Among 15 titanium vacancies, we look for one whose defect formation energy is 4.028 eV, give or take 0.200 eV, using PET-OMAD-S in UPET to calculate one candidate after another.

Earlier calculations give the outward shift of the neighbours of each candidate, as listed below.

| candidate | crystal structure | defect | mean outward shift of neighbours (Å) |
|---|---|---|---|
| HfTi3CN | Amm2 | Ti vacancy (next to 1 C and 2 N), cell of 23 atoms | 0.11 |
| Ti2Al12WMo | I4/mmm | Ti vacancy, cell of 31 atoms | -0.02 |
| TiN | I4/mmm | Ti vacancy, +0.75% biaxial strain in the (001) plane, cell of 53 atoms | 0.05 |
| Hf2Ti3CN4 | R-3m | Ti vacancy (site 2 of 2), cell of 39 atoms | 0.08 |
| TiSi | Cmmm | Ti vacancy, cell of 31 atoms | -0.07 |
| Ti2TaNbC4 | P2/m | Ti vacancy (site 2 of 2), cell of 31 atoms | 0.04 |
| HfTiCN | P4/mmm | Ti vacancy, −1% biaxial strain in the (001) plane, cell of 31 atoms | 0.09 |
| TiP | rock salt | Ti vacancy, cell of 31 atoms | -0.08 |
| ZrTi2 | P6/mmm | Ti vacancy, cell of 35 atoms | -0.04 |
| TiMo2Si6 | C222 | Ti vacancy, cell of 35 atoms | -0.06 |
| Ba3Ti2TaO9 | Cmmm | Ti vacancy, cell of 29 atoms | 0.18 |
| TiNbRu2 | P4/mmm | Ti vacancy, cell of 31 atoms | 0.04 |
| Ti3NbSi2C2 | Pmm2 | Ti vacancy (site 1 of 3), cell of 31 atoms | 0.18 |
| Ti2SiGe | C2/m | Ti vacancy, cell of 31 atoms | -0.06 |
| Ti3NbC2 | Imm2 | Ti vacancy (site 3 of 3), cell of 23 atoms | 0.07 |

Within titanium vacancies, earlier results link a larger outward shift of the neighbours to a higher defect formation energy in most cases. That link steers the choice.

We begin with the Ti vacancy in ZrTi2. Its defect formation energy comes out as 1.635 eV. The result is too low. Aiming higher, we pick a candidate with a larger outward shift of the neighbours, namely the Ti vacancy in TiN with 0.05 Å, and obtain 3.485 eV. If the last two results are joined by a straight line, the target falls at an outward shift of the neighbours of roughly 0.08 Å. Of the remaining crystals, the Ti vacancy in Hf2Ti3CN4 (0.08 Å) is nearest, and it yields 3.847 eV. This is the crystal the search was looking for, found after three runs.